Search over biaxial strain in the (0001) plane for a target density in Hf2MoN3 (P-3m1)

This section determines the biaxial strain in the (0001) plane that gives Hf2MoN3 (P-3m1) a density of 12.345 g/cm³, within 0.020 g/cm³, from PBE calculations in VASP. The available settings are limited to -1.2, 0, +1.2 and +2.4 %.

We start at 0 % and obtain 12.251 g/cm³.
The current value is too low. Since stretching a crystal usually lowers its density, the next run uses −1.2 % and gives 12.358 g/cm³.
This satisfies the tolerance, and the search concludes.
We interpolate between the calculated points and find that exactly 12.345 g/cm³ lies near −1.05 %.